Find the biaxial strain in the (0001) plane for which the density of WMoTe2Se2 (P-6m2) is 8.591 g/cm³, to within 0.020 g/cm³. The density comes from PBE+D3(BJ) calculations in VASP. The available settings are -1.2, 0, +1.2 and +2.4 %. There are no runs at any other setting.

Starting point: 0 %, which gives 8.751 g/cm³.

The value so far is too high. Since stretching a crystal usually lowers its density, the next setting to try is +1.2 %, on the side that this points to. It gives 8.587 g/cm³.

That meets the target of 8.591 g/cm³ within the tolerance, which ends the search.

For exactly 8.591 g/cm³, interpolation between runs gives about +1.17 %.